The task is to find which of 12 crystals of space group Cm comes to an effective hole mass of 0.18 mₑ, allowing 0.04 mₑ. The candidates are calculated with PBE in GPAW 26.7.0, one at a time. The crystal structures used here had been relaxed beforehand with a different method, PBEsol. For each candidate, the band gap has been calculated before, and the values are given in the table below.

| candidate | band gap (eV) |
|---|---|
| Si3PbC4 | 1.56 |
| BaSr3Mg2P3Cl3 | 0.56 |
| AlGaInAs3 | 0.62 |
| ZnCd6S7 | 1.24 |
| AlGaInP3 | 1.55 |
| Al5Sb2As2P | 1.00 |
| MnZnCd2Te4 | 0.63 |
| ZnCd3HgSe5 | 0.32 |
| ScAl3Ga2N6 | 3.15 |
| Al7SbAs2P4 | 0.73 |
| Al3GaBi2SbP | 0.36 |
| AlGaInSb3 | 0.35 |

For crystals of space group Cm, previous calculations suggest that a larger band gap usually goes together with a larger effective hole mass. The search made use of this trend.

1. For the first candidate, Al3GaBi2SbP, the calculated effective hole mass is 0.07 mₑ.
2. The result lies below the target, so AlGaInAs3 is tried next, as its band gap is larger (0.62 eV). It gives 0.11 mₑ.
3. A linear estimate points to a band gap of about 1.07 eV. Among the remaining crystals, Al5Sb2As2P is closest (1.00 eV). For it, 0.35 mₑ is found.
4. The last two results give a straight line. The target lies at a band gap of about 0.73 eV. Of the candidates left, Al7SbAs2P4 is closest (0.73 eV). It gives 0.36 mₑ.
5. With Al7SbAs2P4, the value moved away from the target instead of closer, which shows that the band gap does not decide everything. The search therefore continues. Since the result is above the target, a crystal with a smaller band gap is chosen next. This is MnZnCd2Te4, whose band gap is 0.63 eV, and it gives 0.17 mₑ.

This matches the target of 0.18 mₑ within the tolerance, so the search among the crystals ends here.